**Finding a target longitudinal speed of sound among crystals that contain strontium**

Sought here is a crystal among 9 crystals that contain strontium with a longitudinal speed of sound of 3.8 km/s, within 0.1 km/s. Values come from PET-MAD-S 1.6 in UPET 0.3.1, one candidate at a time. From earlier calculations, each candidate has a known volume per atom:

| candidate | volume per atom (Å³) |
|---|---|
| Sr2Ag2SbAs (P-6m2) | 26.759 |
| SrLa (WC type) | 42.573 |
| RbKSr2Cl6 (Cmmm) | 33.677 |
| Na2SrCdSb2 (Pmc2_1) | 29.384 |
| SrCaH4 (Pmc2_1) | 13.300 |
| Sr4AlIn3Sn4 (P3m1) | 30.925 |
| Sr3SeS2 (P-3m1) | 28.667 |
| BaSrSi2N4 (Cmc2_1) | 14.531 |
| Sr2Pb2Bi2AsCl3 (Cm) | 31.936 |

The choice is guided by earlier results for crystals that contain strontium: where the volume per atom is larger, the longitudinal speed of sound is mostly lower.

A first calculation, for SrCaH4, returns 5.6 km/s. Above target, so the search moves to a larger volume per atom: Sr2Ag2SbAs at 26.759 Å³ gives 3.8 km/s. The search ends here, after two runs: this crystal meets the target, 3.8 km/s.